The aim is to find, among 8 crystals that contain scandium, one with a Debye temperature of 261.7 K, within 10.0 K. Candidates are calculated one after the other with PET-MAD-S 1.6+D3(BJ) in UPET.

For each candidate, the mean atomic mass is known in advance. The table lists it.

| candidate | structure | mean atomic mass (u) |
|---|---|---|
| YSc2AlN4 | P2/m | 33 |
| YSc2Al3N6 | P2/m | 29 |
| YSc2F9 | P-3m1 | 29 |
| YSc2InN4 | P2/m | 44 |
| YSc2GaN4 | P2/m | 38 |
| ScAg2AsS4 | P2/m | 58 |
| ScInN2 | C2/m | 47 |
| YSc5InN7 | Cm | 38 |

Among crystals that contain scandium, a higher mean atomic mass has mostly gone with a lower Debye temperature in earlier results. The search uses this as a guide.

For YSc5InN7, the first candidate, the Debye temperature is 748.5 K.

The result exceeds the target. Next comes ScAg2AsS4, whose mean atomic mass is higher at 58 u. Result: 264.6 K.

The search ends with this crystal.